For SnS (Pnma), the strain along [001] under uniaxial stress is sought at which the mean nearest-neighbour distance comes to 2.669 Å, with a tolerance of 0.001 Å. Each run is a PBEsol calculation in CP2K. Calculations are available only at -2, -1, 0, +1 and +2 %.

The initial run is made at -2 % and gives 2.657 Å. So far the value is too low. It is known that stretching a crystal usually moves its atoms apart. The next run accordingly used -1 % and obtained 2.661 Å. A straight line through the last two runs reaches the target at about +1.0 %. The nearest available setting is +1 %, which gives 2.668 Å. This satisfies the tolerance around the target 2.669 Å, and the search concludes after three runs.